For ZrSnSe4 (single layer), the biaxial strain in its plane was sought at which the minimum direct gap equalled 0.932 eV to within 0.005 eV. The minimum direct gap was calculated with HSE06 using VASP. These calculations were performed on structures relaxed in advance with r2SCAN. Only the settings -1.5, -0.75, 0, +0.75 and +1.5 % were accessible to the calculations.

Starting at 0 %, the calculation gave a value of 0.986 eV. The value was above the target. To establish the direction of change, a second run was made at +1.5 %, and it gave 0.931 eV. As this was within the tolerance, the search stopped at that point. Exactly 0.932 eV would be reached, by interpolation between the runs, at about +1.473 %.